Among 12 crystals that contain zirconium, we look for one with a formation energy of −0.42 eV/atom, within 0.10 eV/atom. Each candidate is calculated in turn, using PBEsol in VASP 6.6.1.

We already have the mean nearest-neighbour distance for each candidate from previous calculations:

```
candidate,mean nearest-neighbour distance (Å)
ScZr2AgO6 (I-42m),2.1471
Zr2TiSiO8 (I-4),1.8187
SrZr2SnO6 (Pmm2),2.1256
Zr3Nb2Al3 (P6_3/mcm),2.7784
ZrInN2 (P4/nmm),2.2780
ZrTi3Si3Ge (Pm),2.5209
ZrTi6PtSi8 (Pm),2.4849
ZrTiSn2O6 (R3m),2.0052
Zr2TaNbN4 (P-6m2),2.2128
ZrTaC (P3m1),2.2159
BaZrB2O6 (R-3),1.5889
ZrNbSi2 (Pmc2_1),2.5351
```

We choose with a rule drawn from earlier results for crystals that contain zirconium: a larger mean nearest-neighbour distance mostly means a higher formation energy.

1. We start with ZrNbSi2, whose formation energy comes out as −0.81 eV/atom.
2. Too low. The next candidate, Zr3Nb2Al3, has a larger mean nearest-neighbour distance (2.7784 Å) and gives −0.37 eV/atom.

Since the result lies within the tolerance, this is the crystal sought and no further candidates need checking.